## Ba2TiSnO6 (Pmm2): finding the biaxial strain in the (001) plane that gives a wanted minimum direct gap

We looked for the biaxial strain in the (001) plane at which the minimum direct gap of Ba2TiSnO6 (Pmm2) comes to 2.17 eV, allowing a tolerance of 0.02 eV. Each run used PBE in the unnamed code. Calculations are available only at the following settings: -1.5, -0.75, 0, +0.75 and +1.5 %.

A first calculation at −0.75 % yields 2.40 eV. The result lies above the target. To learn which way to move, a second run was made at 0 %, and it gives 2.28 eV. From the last two runs, a linear estimate places the target at about +0.69 %. At +0.75 %, the closest available setting, the result is 2.17 eV. That is close enough to the target of 2.17 eV, and the search ends.